# The strain along [100] under uniaxial stress needed for a set volume per atom of CsPbBrCl2 (P4/mmm)

For CsPbBrCl2 (P4/mmm), find the strain along [100] under uniaxial stress that gives a volume per atom of 36.88 Å³, within 0.04 Å³. Method PBEsol, program Quantum ESPRESSO. Settings other than -3, -2, -1 and 0 % cannot be run.

At -3 % the result is 36.35 Å³. Stretching a crystal usually gives it more volume. With the value too low, this points to -2 %, which gives 36.63 Å³. By a linear estimate the target lies at about -1.1 %. Next run at -1 %, the nearest setting: 36.90 Å³. This lies within tolerance. No further runs are needed.